Finding the biaxial strain in the (010) plane at which W6Mo (Fmmm) reaches a target strain normal to the plane

At what biaxial strain in the (010) plane does W6Mo (Fmmm) reach a strain normal to the plane of -0.79 %, within 0.20 %? Calculations with EAM in LAMMPS can answer that, as follows. Runs can be set up at -2, -1, +1 and +2 %, but not at any setting other than these.

Starting at -2 %, the calculation gives 1.58 %. Here it helps to recall that a crystal that is stretched in a plane usually gets thinner across it. The value is currently too high, so the next run uses -1 % and gives 0.79 %. A linear estimate based on the last two runs suggests +1.0 %. The closest setting is +1 %, and the calculation there gives -0.80 %. This result is close enough to -0.79 %, and the search ends after three runs.